## Search over biaxial strain in the (001) plane for a chosen density in MgCdPb2O4 (I4mm)

At which biaxial strain in the (001) plane does the density of MgCdPb2O4 (I4mm) come to 7.288 g/cm³, within 0.007 g/cm³? Calculations with r2SCAN+rVV10 in the unnamed code are used to answer this. Calculations are available only at the following settings: -0.8, 0, +0.8 and +1.6 %.

At +0.8 %, the first run yields 7.240 g/cm³. It is known that stretching a crystal usually lowers its density. With the current value too low, the next run therefore uses 0 % and returns 7.288 g/cm³. That is close enough to 7.288 g/cm³, and no further runs are made. In total two runs were needed.